Picking one of the crystals that contain titanium by its mean nearest-neighbour distance

We look for a mean nearest-neighbour distance of 2.6056 Å, within 0.0300 Å, among 9 crystals that contain titanium. Each candidate is calculated in turn with PET-OMAD-S in UPET. The table below gives the known mean atomic mass of each candidate.

<table>
<tr><th>candidate</th><th>structure</th><th>mean atomic mass (u)</th></tr>
<tr><td>TiSnPb2O6</td><td>R3m</td><td>67.70</td></tr>
<tr><td>TiSiO4</td><td>P-6m2</td><td>23.32</td></tr>
<tr><td>TiTa2MoSi4</td><td>Pmm2</td><td>77.26</td></tr>
<tr><td>ZrTiTaAl5</td><td>P4/mmm</td><td>56.87</td></tr>
<tr><td>Ti2WGe6</td><td>C222</td><td>79.48</td></tr>
<tr><td>HfTiSi2O8</td><td>Immm</td><td>34.21</td></tr>
<tr><td>TiRh</td><td>CsCl type</td><td>75.39</td></tr>
<tr><td>Ti3Mo3Si5</td><td>Cm</td><td>51.99</td></tr>
<tr><td>TiAlC2</td><td>P4/mmm</td><td>24.72</td></tr>
</table>

In previous results for crystals that contain titanium, the mean nearest-neighbour distance is mostly larger when the mean atomic mass is higher. That trend guides which candidate to try.

Candidate 1 is TiSnPb2O6. The calculation gives 2.0739 Å.

The result is too low. We move to a crystal with a higher mean atomic mass, Ti2WGe6 (79.48 u), which gives 2.6265 Å.

So this crystal meets the target 2.6056 Å, and no further candidates need to be checked.